The question is which of 16 crystals that contain selenium has a band gap equal to 2.359 eV to within 0.100 eV. Candidates are calculated one after another with TASK, using GPAW 26.7.0. The geometries are those obtained from an earlier relaxation with PBEsol. Each candidate is listed with its mean atomic mass, which does not need to be calculated.

| candidate | structure | mean atomic mass (u) |
|---|---|---|
| Hg2SeS | P3m1 | 128.1 |
| Y2SeO2 | I4/mmm | 57.8 |
| CaSe | rock salt | 59.5 |
| SiSe2 | P3_121 | 62.0 |
| Cd6SeS5 | P3m1 | 76.1 |
| RuSe2 | Pnnm | 86.3 |
| Y4TeSeO4 | Cmmm | 62.6 |
| BaSe2 | C2/c | 98.4 |
| Ge4Te2SeS | Pm | 82.1 |
| CdHgTeSe | Pmm2 | 129.9 |
| Cd2TeSe | P3m1 | 107.8 |
| HgPbSe2 | P3m1 | 141.4 |
| Hg4TeSe3 | P-43m | 145.9 |
| BeSe | zinc blende | 44.0 |
| GeSe2 | I-42d | 76.9 |
| ZnCdSe2 | P-4m2 | 83.9 |

The choice is guided by earlier results for crystals that contain selenium: in these, the band gap is mostly smaller where the mean atomic mass is higher.

The first candidate is BeSe. Its band gap is 3.913 eV. To lower the result, ZnCdSe2 is chosen, whose mean atomic mass is higher (83.9 u). Its value is 2.307 eV. The result agrees with the target of 2.359 eV within the tolerance. This crystal is therefore the one sought, found after two runs.